At which biaxial strain in the (010) plane does the minimum direct gap of LaYSiGeO7 (P1) reach 4.89 eV, within 0.01 eV? We answer this with r2SCAN calculations in the unnamed code. Structures were taken from an earlier relaxation with PBEsol. The choice of setting is limited to 0, +1.2, +2.4 and +3.6 %.

At +2.4 %, the first run gives 4.95 eV. This lies above the target. A second setting, 0 %, is tried to find the direction. The result is 5.03 eV.

A straight line through the last two runs reaches the target at about +4.2 %. The nearest available setting is +3.6 %. It gives 4.89 eV. This is within the tolerance, so the search ends.